SiGe (zinc blende): setting minimum direct gap by biaxial strain in the (001) plane

SiGe (zinc blende): the biaxial strain in the (001) plane that gives a minimum direct gap of 2.711 eV within 0.010 eV is sought. Each run uses HSE06 in VASP. Geometry came from a prior PBEsol relaxation. Only -2.25, -1.5, -0.75 and 0 % are open for calculation.

Starting at 0 %: 2.519 eV. Too low on the first run, which already used an extreme setting. The search can only continue on the opposite side. -1.5 % gives 2.653 eV. Straight-line estimate: -2.15 %. Next run at -2.25 %, the nearest available, returns 2.714 eV. The target is met within tolerance after three runs. No further runs.